Setting biaxial strain in the (001) plane to obtain a target in-plane stress for Ti2N (I4_1/amd)

This search looked for the biaxial strain in the (001) plane that brought the in-plane stress of Ti2N (I4_1/amd) to 1.75 GPa, with a tolerance of 0.30 GPa, using GFN1-xTB in tblite. Runs were possible only at the following settings: -1.6, -0.8, +0.8 and +1.6 %.

Starting at +1.6 %, the calculated value was 2.98 GPa. The current value was too high, and more stretching needs more tensile stress. Accordingly, +0.8 % was chosen as the next setting. Its run gave 1.60 GPa. The tolerance was met at this point, and the search ended. Between the runs made, the value of exactly 1.75 GPa corresponded to about +0.887 %.